At what strain along [010] under uniaxial stress would the uniaxial stress of Si6GeSn (Amm2) reach 2.206 GPa, within 0.200 GPa? Calculations with r2SCAN in VASP were used to find out. Only a fixed set of settings was available for the simulations: -1.6, -0.8, +0.8 and +1.6 %.

At -0.8 %, the starting point, the result was -1.217 GPa. The value so far was too low. Since more stretching needs more tensile stress, the next run used +1.6 %, which gave 2.325 GPa. With that, the target of 2.206 GPa was met, and the search stopped. An interpolation between the runs put the exact value of 2.206 GPa at about +1.519 %.